I tried to determine the pressure at which Bi2Te (P4/nmm) reaches a mean nearest-neighbour distance of 3.216 Å, allowing a deviation of 0.001 Å. All runs were done with PBE+D3(BJ) in VASP 6.6.1. Only 0, 0.5, 1, 1.5 and 2 GPa could be used as settings in my runs.

My first run, at 1.5 GPa, gave 3.219 Å. Because pressure usually brings the atoms closer together, and my value was too high, I tried 2 GPa next and obtained 3.216 Å. Since this lies within the tolerance, I took it as the final result and stopped.